We search 9 crystals that contain tungsten for a degree of spin polarisation near the Fermi level of 15 %, within 2 %. The calculations use r2SCAN in the unnamed code. One candidate is done at a time.

Candidates and their known mean atomic mass:

```
candidate  structure  mean atomic mass (u)
Ta2MnCrW2       C2/m                139.42
CoW7            Cmmm                168.23
TiCuAgW         P4mm                100.78
CoW7            C2/m                168.23
Co4W            I4/m                 83.91
CoW        CsCl type                121.39
VWO5            Amm2                 44.97
Co2W       CdI2 type                100.57
Ti2TaW         F-43m                115.13
```

In crystals that contain tungsten, the degree of spin polarisation near the Fermi level is mostly lower where the mean atomic mass is higher. Earlier results show this, and we use it to choose.

Co2W is calculated first. It gives 52 %.

The last result is too high. So a crystal with a higher mean atomic mass is next: CoW7 (Cmmm), with 168.23 u. It gives 15 %.

That is close enough to 15 %. This crystal is the answer.